I am looking for the strain along [001] under uniaxial stress at which the mean nearest-neighbour distance of Ba2HfPbO6 (P4/mmm) comes to 2.257 Å (within 0.001 Å), using r2SCAN+SOC in the unnamed code. For this question I am limited to the settings -2.4, -1.2, 0, +1.2 and +2.4 %, and I cannot place runs between them.

At 0 % I get 2.270 Å.
The value so far was too high. Since stretching a crystal usually moves its atoms apart, I moved to -1.2 %, on the side this points to, and obtained 2.264 Å.
The linear estimate from the last two runs is about -2.6 %. At -2.4 %, the nearest setting I can use, the result is 2.257 Å.
With that, the target of 2.257 Å is met within the tolerance, after three runs in total.